The target for YNiSb (half-Heusler) is a transverse speed of sound of 2.48 km/s, within 0.03 km/s. The setting to find is the share of Ni replaced by Pt, and r2SCAN+rVV10 calculations in the unnamed plane-wave code are used for it. Keep in mind that runs are restricted to 0, 25, 50, 75 and 100 %.

A first run at 100 % comes out at 2.39 km/s.

Too low on the first run, at the edge of the range. Only one direction is left to search. With 75 %, the result is 2.50 km/s.

Close enough to the target of 2.48 km/s. The search ends after two runs.